The question was at which biaxial strain in the (11-20) plane the band gap of Na5BrCl4 (R-3m) reaches 3.925 eV, within 0.010 eV. We answered it with PBEsol calculations in VASP. Only the settings -1.2, 0, +1.2 and +2.4 % were available for the runs.

The first run, at -1.2 %, gave 4.172 eV. After the first run at the end of the range gave too high a value, the only settings left were on one side of it. We ran 0 % next. The result was 4.135 eV.

Still short of the target, though moving the right way. We went on to +1.2 %, which gave 4.030 eV. A linear estimate from the last two runs gave about +2.4 %. At +2.4 %, the nearest available setting, the result was 3.922 eV. With that, the target was met and the search was closed.

The following table lists the runs in the order in which they were done.

```
strain (%),band gap (eV)
-1.2,4.172
0,4.135
1.2,4.030
2.4,3.922
```